Locating the share of N replaced by As at which LaN (rock salt) attains a prescribed lattice parameter a

We ask what share of N replaced by As brings the lattice parameter a of LaN (rock salt) to 6.083 Å, allowing a deviation of 0.040 Å. The answer is sought through calculations with PBEsol in VASP 6.6.1. The search is confined to the settings 0, 25, 50, 75 and 100 %, since these are the only ones at which a run can be made.

A first calculation at 75 % yields 5.945 Å.
The value is below the target, and a single run leaves open which way to go. A further run is therefore made at 50 %, with the result 5.751 Å.
Taking the last two results as lying on a straight line gives an estimate of about 93 % for the target. The closest setting available is 100 %, where the calculation gives 6.109 Å.
The result falls within the tolerance of the target, and the search is complete after three runs.